For CoPd (R-3m), I'm looking for the pressure that gives a density of 10.49 g/cm³ ± 0.02 g/cm³, using SevenNet-0 in SevenNet. Calculations were possible at 0, 1.5, 3, 4.5 and 6 GPa, and at no other settings.

Run 1 at 6 GPa comes out at 10.54 g/cm³. Pressure raises the density. Given that the value is too high, 4.5 GPa is the sensible next setting, and it gives 10.46 g/cm³. This search ends without a match. The target, 10.49 g/cm³, falls between the results for the neighbouring settings 4.5 GPa and 6 GPa, and neither is close enough. 4.5 GPa comes nearest, with 10.46 g/cm³. A linear estimate puts the target at roughly 5.1 GPa.